Which of 10 crystals that contain carbon has a lattice thermal conductivity at 300 K of 221 W/(m K), within 9 W/(m K)? This was determined by calculating the lattice thermal conductivity at 300 K of one candidate at a time in VASP 6.6.1 with PBEsol. From earlier calculations, Debye temperature is available for every candidate and is given in the table below.

| candidate | elastic Debye temperature (K) |
|---|---|
| SiC7 (P-43m) | 1723 |
| Si3C5 (P-43m) | 1280 |
| Si7PbC8 (F-43m) | 845 |
| CsAlC2O6 (R-3) | 426 |
| TiSnC2 (P-4m2) | 427 |
| TiC (zinc blende) | 425 |
| MgCdC2O6 (R-3) | 528 |
| GePbC2 (P-4m2) | 443 |
| MgCN2 (R-3m) | 492 |
| Si7SnC8 (F-43m) | 957 |

Earlier results for crystals that contain carbon indicate that those with a higher Debye temperature mostly have a higher lattice thermal conductivity at 300 K, and the choice was guided by this. For SiC7, taken as the first candidate, 286 W/(m K) is obtained. As the result is above the target, Si3C5 was chosen next for its lower Debye temperature (1280 K). This gives 233 W/(m K). This is too high, so a crystal with a lower Debye temperature is taken next: Si7SnC8, with a Debye temperature of 957 K. It gives 150 W/(m K). No crystal meeting the criterion was identified in three runs. The required Debye temperature is estimated to lie between 957 K and 1280 K, judging from the results obtained and the rule followed in the search. None of the candidates not yet computed has a value in that range. The best result was recorded for Si3C5: 233 W/(m K).